**Locating a prescribed formation energy among crystals of space group C2/m**

This section reports on a search among 12 crystals of space group C2/m for one with a formation energy of -0.4359 eV/atom, with a tolerance of 0.0800 eV/atom. Each candidate is calculated in turn with PBE in the unnamed code. For each candidate, the mean nearest-neighbour distance has been determined in earlier calculations. These values are as follows.

| candidate | mean nearest-neighbour distance (Å) |
|---|---|
| TiNb2Al8 | 2.7284 |
| AlIn6N7 | 2.2295 |
| RbYAg8 | 2.8948 |
| La4NiPdO8 | 2.1454 |
| Co4NiSi10 | 2.3122 |
| Na5Li2AgO4 | 2.1451 |
| Hf5N5O2 | 2.1801 |
| Cu2P2O7 | 1.6121 |
| Ti3Al8 | 2.7319 |
| Ti2V2WMo | 2.6940 |
| Na2CoSnO4 | 2.1878 |
| Fe3Pt2 | 2.5773 |

Among crystals of space group C2/m, earlier results indicate that a larger mean nearest-neighbour distance mostly goes with a higher formation energy. The selection of candidates is guided accordingly.

The search started from La4NiPdO8, for which the calculated formation energy is -2.4727 eV/atom. Since the value falls short of the target, the next candidate was chosen with a larger mean nearest-neighbour distance. This is RbYAg8, at 2.8948 Å, and the result was 0.0174 eV/atom. A linear estimate from the last two results suggests a mean nearest-neighbour distance of roughly 2.7584 Å. The closest remaining candidate is Ti3Al8, with 2.7319 Å, whose calculation yielded -0.3486 eV/atom. Joining the last two results by a straight line gives a mean nearest-neighbour distance of about 2.6930 Å for the target. Among those left, Ti2V2WMo (2.6940 Å) is nearest, and its result was -0.0149 eV/atom. The result for Ti2V2WMo did not follow the rule of thumb and moved away from the target. The mean nearest-neighbour distance is therefore not the sole determinant, and the search continues. As the value is too high, the search moved to a smaller mean nearest-neighbour distance, taking Fe3Pt2 (2.5773 Å). The outcome was -0.1019 eV/atom. The last result is too high, so a crystal with a smaller mean nearest-neighbour distance was taken next: Co4NiSi10, with a mean nearest-neighbour distance of 2.3122 Å. It gave -0.4652 eV/atom. This crystal meets the requirement, and the search is accordingly closed.